# Screening films that contain phosphorus by ionisation energy

This part of the data set looks for a crystal among 11 films that contain phosphorus whose ionisation energy is 5.600 eV, to within 0.030 eV. Candidates are calculated one after the other with HSEsol in VASP. Structural relaxation was done in a separate, earlier step with r2SCAN, and the values here were computed on the resulting structures. For each candidate, the band gap is already available from earlier calculations and is collected in the table that follows.

```
candidate          crystal structure    film  band gap (eV)
In3SbAsP(100)                   Imm2   8.9 Å           1.25
Na3P(10-10)                 P6_3/mmc   4.3 Å           0.49
GaIn2AsP2(010)                    Cc  12.3 Å           1.68
Al4InSb4P(100)                   I-4   9.6 Å           0.88
Al3AsPN(11-20)                  P3m1   5.5 Å           1.37
AlGa2In2P5(11-20)                R3m   7.9 Å           1.97
AlGeP(11-20)                    P3m1   3.9 Å           1.62
Al3In2P5(11-20)                  R3m   6.0 Å           1.25
Al3As2P(11-20)                  P3m1   4.0 Å           2.82
AlGa4P5(11-20)                   R3m   7.7 Å           1.90
Ga2AsP(11-20)                    R3m   3.9 Å           2.42
```

Earlier results for films that contain phosphorus show that those with a larger band gap mostly have a higher ionisation energy, and this guided the choice of candidates.

The first candidate is Ga2AsP(11-20), which gives 5.897 eV. Being above the target, this calls for a smaller band gap. The next candidate is therefore AlGa2In2P5(11-20), whose band gap of 1.97 eV leads to 5.849 eV. Since the value lies above the target, the search moves to a smaller band gap and takes AlGa4P5(11-20) (1.90 eV), which yields 5.927 eV. Contrary to the rule of thumb, AlGa4P5(11-20) took the value further from the target. The band gap evidently does not decide the outcome by itself, and the search goes on. To bring the value down, the search turns to AlGeP(11-20), which has a smaller band gap of 1.62 eV. Its result is 5.616 eV. With this the search ended, since this crystal meets the target of 5.600 eV, after four runs in total.